We look for the pressure at which HfRuSn2O6 (P4/mmm) has a mean nearest-neighbour distance of 2.10 Å. A deviation of up to 0.01 Å is accepted. The calculations use PBEsol in VASP 6.6.1. The only settings that can be computed are 0, 4, 8 and 16 GPa.

We begin with a run at 0 GPa. This gives 2.14 Å.

The current value is too high. From physics, pressure usually brings the atoms closer together. The search therefore moves to 4 GPa. This run gives 2.13 Å.

By a linear estimate, the target lies at about 16.0 GPa. We take the nearest available setting, 16 GPa. The result is 2.10 Å.

This value, 2.10 Å at 16 GPa, lies within the tolerance. The search ends here after three runs.